Among 10 crystals that contain bromine, I looked for one with a maximum zone-centre phonon frequency without LO shift of 356 cm⁻¹, within 10 cm⁻¹, calculating one at a time with PBEsol in VASP. For each candidate, the volume per atom is known from previous calculations:

| candidate | structure | volume per atom (Å³) |
|---|---|---|
| CsSrBr3 | cubic perovskite | 41.138 |
| Ba2NaBrO6 | Fm-3m | 13.546 |
| Cs4BrN | P-43m | 66.138 |
| CsMgBr3 | P6_3/mmc | 31.930 |
| KZrPBr2 | P-6m2 | 30.838 |
| LiCrPBr | P3m1 | 17.366 |
| LiBr | wurtzite | 24.505 |
| Li3BrO | Pm-3m | 12.210 |
| Na2CuBr3 | P-3m1 | 22.982 |
| TiBr2 | fluorite | 23.075 |

For crystals that contain bromine, previous results suggest that the volume per atom and the maximum zone-centre phonon frequency without LO shift mostly move in opposite directions. Candidates with a larger volume per atom should therefore have a lower maximum zone-centre phonon frequency without LO shift, and I chose on that basis.

I started with Na2CuBr3, which gave 214 cm⁻¹. To bring the value up, I chose Li3BrO, with a smaller volume per atom of 12.210 Å³, and it gave 484 cm⁻¹. Drawing a straight line through the last two points suggests a volume per atom of roughly 17.317 Å³. The closest remaining candidate is LiCrPBr, at 17.366 Å³, which gave 362 cm⁻¹. This one fits, and the search ended after three runs.